**Search among elemental crystals for a target density of states near the Fermi level**

This section searches 9 elemental crystals for a density of states near the Fermi level of 0.281 states/eV per atom ± 0.009 states/eV per atom. Calculations use PBE+D3 in CP2K, one candidate at a time.

For each candidate, the mean nearest-neighbour distance from earlier calculations is listed below.

```
candidate  structure  mean nearest-neighbour distance (Å)
Ga               bcc                                2.900
Au               fcc                                2.895
Cd              R-3m                                2.995
In               bcc                                3.277
Si             Pm-3m                                2.515
Ga              Cmce                                2.499
Ca               bcc                                3.858
In              Cmce                                2.893
Cu               fcc                                2.531
```

In earlier results for elemental crystals, mean nearest-neighbour distance and density of states near the Fermi level mostly rise together: a larger mean nearest-neighbour distance means a higher density of states near the Fermi level. This informs which candidate is tried. The search starts with Cd, which gives 0.295 states/eV per atom. Since the value is above the target, Ga (bcc) is chosen for its smaller mean nearest-neighbour distance (2.900 Å). Result: 0.407 states/eV per atom. For Ga (bcc), the deviation from the target increased despite the trend in mean nearest-neighbour distance. The rule of thumb does not hold in every case. Since the value is above the target, In (Cmce) is chosen for its smaller mean nearest-neighbour distance (2.893 Å). Result: 0.264 states/eV per atom. Since the value is below the target, Au is chosen for its larger mean nearest-neighbour distance (2.895 Å). Result: 0.286 states/eV per atom. This crystal fits the search, which ends after four runs.